The question here is which pressure brings the lattice parameter a of ZrSi2GeO8 (P3) to 4.985 Å, within 0.020 Å. I ran r2SCAN in VASP to find it. The available runs cover 0, 2, 4 and 8 GPa and nothing in between.

My first calculation is at 0 GPa. It gives 5.278 Å. With the value too high, I used what is known from physics: pressure usually shortens the lattice parameters. That pointed me to 4 GPa, and the run gave 4.995 Å. That is within the tolerance, so I ended the search here after two runs.